For CoTe (NiAs type), the question is which biaxial strain in the (0001) plane yields a strain normal to the plane of 0.7 % within 0.1 %. Calculations with PBE, carried out in CP2K, provide the answer. Calculations are available only at the following settings: -1.5, -0.75, +0.75 and +1.5 %.

The search opens with a run at +0.75 %, which gives -0.6 %. The current value is too low, and the physics offers a clear guide here: a crystal that is stretched in a plane usually gets thinner across it. Following this, the search turns to -0.75 %, where the value is 0.7 %. That result is close enough to the target, so no further runs are needed. In total the search took two runs.